# The density of Co3Ir (Cmc2_1) as a function of biaxial strain in the (001) plane

The aim is to find the biaxial strain in the (001) plane at which the density of Co3Ir (Cmc2_1) reaches 12.67 g/cm³, within 0.03 g/cm³. This is determined by a series of PET-OMat-S calculations in UPET. Within this study, a crystal can be evaluated at -0.8, 0, +0.8 and +1.6 % only.

Starting at 0 %, one obtains 12.85 g/cm³.

So far the value is too high. It is known that stretching a crystal usually lowers its density. The search therefore moves to +1.6 %, and the result is 12.59 g/cm³.

A straight line through the last two results reaches the target at about +1.11 %. The nearest available setting, +0.8 %, gives 12.72 g/cm³.

The settings +0.8 % and +1.6 % are neighbours, and the target of 12.67 g/cm³ lies between their results, but neither result is within the tolerance. The closer of the two is +0.8 %, with 12.72 g/cm³. A linear interpolation between them reaches the target at about +1.11 %.